Which of 12 films with (110) faces has an electron affinity of 1.57 eV, within 0.10 eV? We calculate the electron affinity with PBEsol in SIESTA 5.4.2, one candidate at a time. Before these calculations, the crystal structures had been relaxed with a different method, r2SCAN.

The following table collects the band gap of each candidate from earlier calculations.

| candidate | crystal structure | film | band gap (eV) |
|---|---|---|---|
| AlN(110) | zinc blende | 6.2 Å | 2.6 |
| HgCdTe2(110) | Pmc2_1 | 11.9 Å | 1.0 |
| LaSO(110) | Cmce | 13.4 Å | 1.7 |
| AlAs(110) | zinc blende | 12.1 Å | 1.0 |
| MgZn4O5(110) | I4/mmm | 8.5 Å | 1.3 |
| Ba2FeBiO6(110) | Fm-3m | 5.8 Å | 0.7 |
| K2NaAlF6(110) | Fm-3m | 11.5 Å | 5.8 |
| WSnO4(110) | I4_1md | 9.5 Å | 1.9 |
| BaO2(110) | I4/mmm | 10.7 Å | 2.4 |
| SnC(110) | zinc blende | 7.1 Å, H-capped | 2.1 |
| Ge(110) | Ia-3 | 4.9 Å, H-capped | 1.5 |
| Cs2PtH3F3(110) | Fmm2 | 6.2 Å | 2.6 |

Among films with (110) faces, earlier results show that the electron affinity is mostly smaller when the band gap is larger. This guides our choice of candidate.

First up is Ge(110), for which we obtain 3.24 eV. To bring the value down toward the target, we try Cs2PtH3F3(110), with a larger band gap of 2.6 eV. The result is 2.55 eV. We are above the target, so we go to K2NaAlF6(110), whose band gap of 5.8 eV is larger. This gives 1.53 eV. This lies within the tolerance, so the search ends with this crystal.